We search 10 crystals of space group C2/m for a maximum zone-centre phonon frequency without LO shift of 1094.36 cm⁻¹, within 20.00 cm⁻¹, running PET-OMat-S in UPET 0.3.1 for one candidate at a time.

The mean atomic masses of all candidates are available beforehand and listed here:

```
candidate	mean atomic mass (u)
NbAl6Co	39
FeCuS2O8	26
Sc3AlN4	27
Zr2GaSi3	56
Ba2Ca5	68
Ni3Sb4	95
VMo3N2	61
V3CN2	32
Nb2W3Mo2	133
NbW6	171
```

Earlier results for crystals of space group C2/m point to a trend. A higher mean atomic mass mostly comes with a lower maximum zone-centre phonon frequency without LO shift, so we pick candidates accordingly.

1. Candidate one: V3CN2. Result: 693.15 cm⁻¹.
2. Because the result is too low, FeCuS2O8 is calculated next. Its mean atomic mass of 26 u is lower, and it yields 1091.12 cm⁻¹.

This is the crystal we were looking for, so the search ends here.